Which of 13 silicon vacancies has a defect formation energy of 3.24 eV, to within 0.50 eV? To answer this, the defect formation energy is calculated candidate by candidate with PBE, using GPAW.

The starting point is the outward shift of the neighbours of the candidates, taken from earlier calculations and given in the following table.

```
candidate,crystal structure,defect,mean outward shift of neighbours (Å)
Si3Ge7,R3m,"Si vacancy (site 3 of 3), cell of 29 atoms",-0.289
Si9Sn,Cm,"Si vacancy (site 3 of 9), cell of 29 atoms",-0.580
Si11Sn,Cm,"Si vacancy (site 9 of 11), cell of 35 atoms",-0.121
Si2Ge3Sn,P3m1,"Si vacancy (site 2 of 2), cell of 23 atoms",-0.186
SiGe,C2/m,"Si vacancy (site 2 of 3), cell of 35 atoms",-0.136
SiC,P6_3mc,"Si vacancy (site 1 of 2), cell of 31 atoms",0.224
YTaSi2O8,I-4m2,"Si vacancy (site 2 of 2), cell of 35 atoms",0.134
Si5Ge2SnC4,P3m1,"Si vacancy (site 3 of 5), cell of 35 atoms",0.065
Si4GeSnC4,P3m1,"Si vacancy (site 3 of 4), cell of 29 atoms",0.276
CaZn2Si2,Imm2,"Si vacancy (4-fold site), cell of 24 atoms",0.009
Ge2SiN4,Cc,"Si vacancy, cell of 27 atoms",0.133
Si2GeSnO8,Cmmm,"Si vacancy, cell of 23 atoms",0.164
MoSi2,P6_222,"Si vacancy, cell of 26 atoms",-0.047
```

In earlier results for silicon vacancies, those with a larger outward shift of the neighbours have mostly shown a higher defect formation energy too, and the selection of candidates relies on this.

1. The search starts with the Si vacancy in Si2Ge3Sn, whose defect formation energy is calculated to be 2.04 eV.
2. To raise the value toward the target, a crystal with a larger outward shift of the neighbours is chosen next: the Si vacancy in Si11Sn, at −0.121 Å, which gives 3.38 eV.

Since the value falls inside the tolerance, the search ends here with this crystal as the one sought.